Crystals of three elements with a chosen bulk modulus

Search among 14 crystals of three elements for a bulk modulus of 105.64 GPa, within 4.00 GPa. Each bulk modulus is calculated separately, with rev-vdW-DF2 in CP2K. The table lists the volume per atom of each candidate. The values come from earlier calculations.

```
candidate,structure,volume per atom (Å³)
Cd2Bi2Se5,P-3m1,26.9
Ba2Bi2Se5,P-3m1,32.8
SrHfO3,cubic perovskite,13.9
WSnTe4,P2/m,30.6
ScNiSb,half-Heusler,19.0
WSeS,P-6m2,19.4
WSeS,P-3m1,19.5
HfTaSe4,P-6m2,23.2
ScAuSn,half-Heusler,22.9
KSnP,P6_3mc,30.2
PtSnS4,P2/m,20.9
Sc4Se3S,Pm-3m,19.6
CdBi4Te7,P-3m1,34.7
SrSnO3,cubic perovskite,14.0
```

The choice rests on earlier results for crystals of three elements. In these, the bulk modulus mostly falls as the volume per atom rises. Start with HfTaSe4. Result: 43.29 GPa. The value falls short. The choice moves to a smaller volume per atom: SrHfO3, at 13.9 Å³. It gives 167.70 GPa. A straight line through the last two results puts the target at a volume per atom of about 18.5 Å³. Of the candidates left, ScNiSb comes nearest, at 19.0 Å³. It gives 105.40 GPa. This is the crystal that was sought.